# Finding the biaxial strain in the (010) plane that gives Ca2SnSb (Amm2) a chosen mean nearest-neighbour distance

At which biaxial strain in the (010) plane does the mean nearest-neighbour distance of Ca2SnSb (Amm2) come to 3.1148 Å, within 0.0020 Å? Calculations with PBEsol in VASP 6.6.1 give the answer. Keep in mind that runs exist for 0, +0.8, +1.6 and +2.4 % only.

A first calculation at 0 % yields 3.0978 Å. Given that the value is too low and that stretching a crystal usually moves its atoms apart, the appropriate next setting is +1.6 %. It yields 3.1242 Å.

The last two runs, joined by a straight line, point to about +1.03 %. The nearest available setting is +0.8 %. It gives 3.1140 Å. The target is reached at +0.8 %, where the value is 3.1140 Å. That took three runs altogether.